The aim was to find which of 14 point defects in crystals that contain gallium had a substitution energy of 1.52 eV, within 0.08 eV. The substitution energy was calculated for one candidate at a time with PBE+D3(BJ) in GPAW.

The table below lists the change in volume per atom of each candidate, taken from earlier calculations.

| candidate | crystal structure | defect | change in volume (%) |
|---|---|---|---|
| Ga8Se7S | Cm | Ge-doped, cell of 32 atoms | 0.72 |
| Ga4TeSe2S | P3m1 | Bi-doped, cell of 32 atoms | −0.21 |
| Ga4SeS3 | Cm | Hg-doped, cell of 32 atoms | 0.22 |
| Al3Ga5Se8 | P3m1 | Ge-doped, cell of 48 atoms | 0.31 |
| GaInSe2 | P-6m2 | Cd-doped, cell of 32 atoms | 0.02 |
| GaInTeSe | P-6m2 | Si-doped, −0.5% biaxial strain in the (0001) plane, cell of 32 atoms | −0.31 |
| GaInTe2 | P-6m2 | Hg-doped, cell of 32 atoms | −1.41 |
| GaInSeS | P3m1 | As-doped, cell of 32 atoms | −0.10 |
| AlGa3P4 | P-4m2 | As-doped, cell of 32 atoms | 0.71 |
| Ga3InSe2S2 | P3m1 | Zn-doped, cell of 32 atoms | −2.26 |
| Ga2TeSe | P-6m2 | S-doped, cell of 32 atoms | −1.68 |
| GaS | P6_3/mmc | Sn-doped, +1% biaxial strain in the (0001) plane, cell of 32 atoms | 0.56 |
| Ga4Te3Se | P3m1 | S-doped, cell of 32 atoms | −0.65 |
| GaIn3Se3S | P3m1 | Zn-doped, cell of 32 atoms | −1.05 |

Among point defects in crystals that contain gallium, earlier results had shown that the substitution energy was mostly higher where the change in volume per atom was larger. The candidates were picked with this in mind.

Cd-doped GaInSe2 came first and gave a substitution energy of 0.76 eV.

Being too low, the result pointed to a larger change in volume per atom. Ge-doped Ga8Se7S (0.72 %) was calculated next and gave 1.55 eV.

Its result matched 1.52 eV within the tolerance, which made it the crystal looked for.